What we want is the biaxial strain in the (001) plane at which FeCoNiPd (P2/m) has a Fermi velocity of 3.13 ×10⁵ m/s, give or take 0.01 ×10⁵ m/s. To find it, we run WC calculations in SIESTA. Here the choice is fixed in advance: a run is possible at -0.5, 0, +0.5 and +1 % and at no other setting.

We start at 0 % and get 3.23 ×10⁵ m/s. Too high, then. With a single point there's no telling which direction helps, so we try +0.5 % and get 3.18 ×10⁵ m/s. Drawing a straight line through these two points, the target falls at roughly +1.00 %. We go to +1 %, the closest setting we can use, and get 3.13 ×10⁵ m/s. Close enough to 3.13 ×10⁵ m/s, and the search ends after three runs.